# Looking through crystals with the Heusler structure for the right shear modulus

This search goes through 9 crystals with the Heusler structure looking for a shear modulus of 32.48 GPa, within 2.00 GPa. We run SevenNet-l3i5 in SevenNet on one candidate at a time. For each candidate, the volume per atom is known from calculations done before. The values are:

| candidate | volume per atom (Å³) |
|---|---|
| Mn2FeSi | 11.0 |
| FeRu2Sn | 14.8 |
| TaAgRu2 | 15.9 |
| NaLi2Sb | 20.0 |
| MnAlFe2 | 11.5 |
| MgScCu2 | 16.1 |
| CoRu2Sn | 14.7 |
| TiTaFe2 | 13.7 |
| YInCu2 | 18.4 |

Among crystals with the Heusler structure, a larger volume per atom has mostly gone with a lower shear modulus in earlier results, so that is our guide here.

1. The first candidate is TiTaFe2, and it gives 45.61 GPa.
2. The value is too high, so we went for TaAgRu2, which has a larger volume per atom of 15.9 Å³. It gives 37.99 GPa.
3. From the last two points, a straight line suggests a volume per atom of about 17.5 Å³. We picked YInCu2, the closest remaining candidate at 18.4 Å³, and got 26.27 GPa.
4. A straight line through the last two results puts the target at a volume per atom of about 17.1 Å³. Of the candidates left, MgScCu2 comes closest, with 16.1 Å³, and it gives 31.43 GPa.

That matches the target of 32.48 GPa, so this crystal is our answer and the search is done.